# Finding the pressure at which ZnO (rock salt) reaches a target Poisson's ratio

Calculations with PET-OMAD-S in UPET 0.3.1 are used to locate the pressure at which ZnO (rock salt) has a Poisson's ratio of 0.338, within 0.001. Calculations are available only at 0, 3, 6 and 12 GPa.

Beginning at 0 GPa, the calculation returns 0.318. A value that is too low at the extreme setting of the range leaves only one direction open. The search continued with 6 GPa and obtained 0.337. The value falls within the tolerance, which ends the search after two runs.